Which strain along [100] under uniaxial stress gives RbYCr2O6 (P4/mmm) a volume per atom of 11.134 Å³ within 0.007 Å³? Calculations with PBE in the unnamed code answer this. Only -3.6, -2.4, -1.2 and 0 % can be used as settings for the runs.

At 0 %, the first calculation yields 11.270 Å³. The value so far is too high. Since stretching a crystal usually gives it more volume, the next run uses -2.4 %, which gives 11.167 Å³. A linear estimate from the last two points gives about -3.2 %. The closest setting available, -3.6 %, gives 11.135 Å³. That matches the target of 11.134 Å³ within the tolerance, and the search stops here.